The strain along [001] under uniaxial stress at which Si7Ge (Pm) reaches a given mean nearest-neighbour distance

Search for the strain along [001] under uniaxial stress that brings the mean nearest-neighbour distance of Si7Ge (Pm) to 2.339 Å, within 0.002 Å. The values are calculated with PET-MAD-S 1.6 in UPET. The calculations can be done at -2.4, -1.2, 0, +1.2 and +2.4 % and at no other setting.

The first run is at 0 %. It gives 2.360 Å. Because stretching a crystal usually moves its atoms apart and the current value is too high, the next setting to try is -2.4 %. This yields 2.339 Å. This lies within the tolerance. The search ends.